Target: a mean nearest-neighbour distance of 2.3687 Å for NiPdPt2Si4 (Pm), give or take 0.0010 Å. The setting to find is the shear strain between [001] and [100]. Calculations are done with PET-OMAD-S in UPET. The available settings are 0, +1.5, +3 and +4.5 %. There are no runs at any other setting.

The first run is at 0 % and gives 2.3752 Å. Too high at an extreme setting means the search can only move one way. The next run uses +1.5 % and returns 2.3682 Å. That meets the target of 2.3687 Å within the tolerance, which ends the search. For exactly 2.3687 Å, interpolation between runs gives about +1.39 %.